This search looked for the biaxial strain in the (001) plane at which LiZnFe2As2 (Pmma) had a mean nearest-neighbour distance of 2.400 Å, within 0.001 Å. All runs used PET-OMAD-S in UPET 0.3.1. The available settings were -1, 0, +1 and +2 %, and no runs were made at other values.

The first run, at 0 %, gave 2.396 Å.

Because stretching a crystal usually moves its atoms apart, a value that was too low pointed towards +1 %. The run at +1 % gave 2.400 Å. This was within the tolerance, and the search ended there.